Target: an electron affinity of 1.9 eV, within 0.1 eV. Candidates: 11 films that contain sulfur. Method: HSE03 in VASP 6.6.1, one candidate per run. The structures used here come from a prior relaxation with PBEsol. Earlier calculations give the band gap of each candidate:

| candidate | crystal structure | film | band gap (eV) |
|---|---|---|---|
| Sn2SeS(110) | – | 8 Å, S at the surface | 1.0 |
| Na2SO4(010) | Fddd | 9.8 Å | 5.9 |
| TiS2(110) | I-42d | 5.7 Å | 1.6 |
| Cu2SnS3(010) | Cc | 17.1 Å | 0.7 |
| TiSnS4(110) | Imma | 7.5 Å | 1.2 |
| ThS2(001) | Pnma | 4.3 Å | 3.9 |
| SnS(010) | Pnma | 6.0 Å | 0.9 |
| Cd2SnPb2S5(11-20) | R3m | 8.0 Å | 1.8 |
| HgS(110) | zinc blende | 12.5 Å | 1.0 |
| Zn2TeS(11-20) | P3m1 | 4.0 Å | 3.7 |
| Pb3SeS2(10-10) | P-3m1 | 14.6 Å | 1.1 |

The choice of the next candidate follows a trend from earlier results for films that contain sulfur: where the band gap is larger, the electron affinity is mostly smaller.

The search starts with Pb3SeS2(10-10), which gives 3.9 eV. The value is too high. The candidate ThS2(001) has a larger band gap, 3.9 eV, and its result is 3.4 eV. Too high. A crystal with a larger band gap is chosen, Na2SO4(010) (5.9 eV), and gives 1.9 eV. This matches 1.9 eV within the tolerance. The search ends here.